**Crystals of the CsCl type: selection by elastic constant C44**

The search covers 8 crystals of the CsCl type, with the goal of an elastic constant C44 of 73.1 GPa to within 3.0 GPa. Candidates are calculated one by one with rev-vdW-DF2 as implemented in VASP.

From earlier calculations, the volume per atom is known for every candidate. The values are shown below.

```
candidate	volume per atom (Å³)
FePd	13.80
AlCo	11.40
AlIr	13.58
AlNi	11.91
YZn	22.33
YIn	26.00
AlRu	13.38
RuSi	12.56
```

Among crystals of the CsCl type, a larger volume per atom has mostly gone with a lower elastic constant C44 in earlier results, and the search makes use of this.

Starting with AlNi, the search obtains an elastic constant C44 of 118.9 GPa. Because the last result is too high, the search moves to a crystal with a larger volume per atom, namely YZn (22.33 Å³). The result is 44.5 GPa. The value falls short of the target. The next choice is FePd, which has a smaller volume per atom of 13.80 Å³, and the calculation gives 73.6 GPa. This crystal meets the target of 73.1 GPa within the tolerance, and the search ends after three runs.